I want to know at what strain along [001] under uniaxial stress the volume per atom of CoPt3Si8 (Cmmm) comes to 15.599 Å³, within 0.009 Å³, and I determine this from MACE-MPA-0 calculations run in MACE. Only the following settings can be run: -1.5, 0, +1.5 and +3 %.

At 0 % the result is 15.536 Å³. Status: the value is too low. From physics, stretching a crystal usually gives it more volume. I therefore ran +3 % next, which returned 15.648 Å³.

From the last two runs, a linear estimate points to about +1.7 %, so I chose +1.5 % as the nearest available setting. It gives 15.596 Å³. That is within tolerance, so I stopped there.